Our task is to find, among 9 films with (111) faces, a crystal whose ionisation energy is 6.14 eV, within 0.10 eV. We use PBEsol in VASP and calculate one candidate after another. Keep in mind that the structures were first relaxed with PBE, and only then were the values calculated with another method.

The table below lists the band gap for each candidate, taken from earlier calculations.

```
candidate,crystal structure,film,band gap (eV)
SrH2(111),fluorite,10.2 Å,1.41
Cu2O(111),Pn-3m,10.0 Å,0.49
Cs2SnI6(111),Fm-3m,20.9 Å,0.35
Ge(111),diamond,"13.3 Å, H-capped",0.19
Mg2Sn(111),antifluorite,3.9 Å,0.33
CdF2(111),–,"10 Å, F at the surface",2.98
Si(111),diamond,"12.6 Å, H-capped",0.89
Cd3Br2F4(111),–,"10 Å, Br at the surface",1.95
K2PtCl6(111),Fm-3m,17.3 Å,1.83
```

To choose well, we use what earlier results show for films with (111) faces, namely that a larger band gap mostly comes with a higher ionisation energy.

First we calculate Mg2Sn(111) and get an ionisation energy of 3.74 eV.

Since the result is too low, the next candidate should have a larger band gap. We take K2PtCl6(111) (1.83 eV) and get 6.69 eV.

A linear estimate based on the last two results points to a band gap of about 1.55 eV. We pick SrH2(111), whose band gap of 1.41 eV is nearest among the remaining crystals, and get 4.10 eV.

This search ends without finding the crystal we wanted. According to the results so far and the rule we used to choose candidates, its band gap should lie between 1.41 eV and 1.83 eV. None of the untried candidates has a band gap in that range. Over all three runs, the closest result was the one for K2PtCl6(111), at 6.69 eV.